Using PBEsol in VASP 6.6.1, we seek the strain along [001] under uniaxial stress for which the density of GaAs (zinc blende) comes to 5.202 g/cm³, allowing a tolerance of 0.005 g/cm³. Because the runs could be performed only at 0, +1.5, +3 and +4.5 %, the search for the wanted value is restricted to these settings.

Starting at 0 %, the calculation returns 5.296 g/cm³. The value so far was too high. Because stretching a crystal usually lowers its density, the next run used +1.5 %, which gave 5.266 g/cm³.

From the last two runs, a linear estimate puts the target at roughly +4.7 %. At +4.5 %, the closest setting available, the result is 5.200 g/cm³. The value is therefore acceptable, and the search concludes after three runs in total.